The biaxial strain in the (001) plane is sought at which the band gap of WMo3O12 (Pm) comes to 1.651 eV, to within 0.010 eV. Runs use rVV10 with VASP 6.6.1. Calculations are available only at 0, +0.5, +1 and +1.5 %.

A first calculation at 0 % yields 1.434 eV. Because the first run, at the end of the range, gave too low a value, all remaining candidates lie on one side. The next is +1 %, with a result of 1.585 eV. The last two results, joined by a straight line, point to about +1.44 %. At +1.5 %, the nearest setting, the result is 1.656 eV. With this run the target of 1.651 eV is reached within the tolerance, after three runs in all.

The table below gives every run in the order it was made.

| strain (%) | band gap (eV) |
|---|---|
| 0 | 1.434 |
| 1 | 1.585 |
| 1.5 | 1.656 |